Selecting from crystals that contain silicon by maximum zone-centre phonon frequency without LO shift

Our target is a maximum zone-centre phonon frequency without LO shift of 722.31 cm⁻¹, with a tolerance of 30.00 cm⁻¹, somewhere among 13 crystals that contain silicon. We calculate the candidates one by one with PET-OMAD-S in UPET. The following table gives the known mean atomic mass of each candidate.

| candidate | structure | mean atomic mass (u) |
|---|---|---|
| ZrNb3Si4 | Pmm2 | 60.29 |
| Si5Sn3 | Pm | 62.07 |
| SrAu2Si2 | I4/mmm | 107.55 |
| Si4Ge3Sn3 | Imm2 | 68.64 |
| Ba2Si | Pnma | 100.92 |
| HfSiGeC | P3m1 | 72.80 |
| NbAl2Si5C4 | P3m1 | 27.94 |
| PdPtSi2 | P2_1/m | 89.42 |
| SiPb9 | R3m | 189.29 |
| ZrTiV2Si4 | Pm | 44.16 |
| SiGeAs8C4 | P-43m | 53.44 |
| Ti3SiGe2 | P6_3/mmc | 52.82 |
| SiSn3C6 | R3m | 45.63 |

To choose the next candidate, the workflow relies on earlier results for crystals that contain silicon: in these, a higher mean atomic mass mostly comes with a lower maximum zone-centre phonon frequency without LO shift. For the first candidate, PdPtSi2, the calculation gives 391.93 cm⁻¹. That is too low, so the next candidate has a lower mean atomic mass: ZrTiV2Si4, with 44.16 u. It gives 478.37 cm⁻¹. The target lies above this result, so the search continues with NbAl2Si5C4, which has a lower mean atomic mass of 27.94 u. It yields 707.48 cm⁻¹. Its result is within the tolerance, so the search stops here with this crystal as the answer.